For TiGa3 (I4/mmm), the question is which biaxial strain in the (001) plane gives a c-axis product of resistivity and mean free path of 15.278 ×10⁻¹⁶ Ω m², within 0.030 ×10⁻¹⁶ Ω m². Calculations with PBEsol, run in GPAW, are used to answer it. The data set covers the settings -0.5, 0, +0.5 and +1 % and no others.

The search starts at +0.5 %, and the value there is 15.456 ×10⁻¹⁶ Ω m².

That lies too high. To learn which way the value moves, a second run is made at +1 %. It gives 15.271 ×10⁻¹⁶ Ω m².

Since this lies within the tolerance, the search is finished.